Search for the pressure that sets the lattice parameter a of NaLiNb2Se6 (R32)

Using PBE in GPAW 26.7.0, runs at several settings of the pressure are made until the lattice parameter a of NaLiNb2Se6 (R32) lies within 0.0060 Å of 6.8565 Å. Calculations are available only at 0, 1.5, 3 and 6 GPa.

A first calculation at 0 GPa gives 6.9292 Å. So far the value is too high. The next setting, 1.5 GPa, is chosen on the side indicated by the fact that pressure usually shortens the lattice parameters, and it gives 6.8914 Å. Drawing a straight line through the last two results gives about 2.9 GPa for the target. We use 3 GPa, the nearest available setting, and obtain 6.8589 Å. The target value 6.8565 Å is reached within the tolerance, which ends the search.